The task was to find, among 16 crystals that contain titanium, one whose Young's modulus was 65 GPa within 10 GPa. Candidates were calculated one at a time with PET-MAD-S 1.6 in UPET. The mean nearest-neighbour distance of each candidate was known from earlier calculations:

```
candidate	structure	mean nearest-neighbour distance (Å)
TiTaAl2	Amm2	2.81
Hf3Ti3Si4	Amm2	2.56
Cs2TiAg2Te4	P4_2/mcm	2.96
HfTiAl4	F-43m	2.74
TiAlWC	R3m	2.27
ZrHfTi2N4	R-3m	2.18
TiMoC	I-4m2	2.05
MgZr2Ti	P4/mmm	3.05
TiNbMo2Si4	Pmm2	2.60
Ti2Al2RhIrRu2	I4mm	2.61
TiInRu2	P4/mmm	2.69
Ti2VCN2	I4/mmm	2.07
Ti2NbWO8	Imm2	1.96
HfTiN2	C2	2.16
Ti2W5	Fmmm	2.74
TiTaNb2	Heusler	2.85
```

For crystals that contain titanium, a larger mean nearest-neighbour distance had mostly come with a lower Young's modulus in earlier results, so the search followed that trend. The first candidate was ZrHfTi2N4, with a Young's modulus of 357 GPa. Too high: the next choice was MgZr2Ti, whose mean nearest-neighbour distance was larger at 3.05 Å. The result was 67 GPa. This was the crystal the search had been looking for, found after two runs.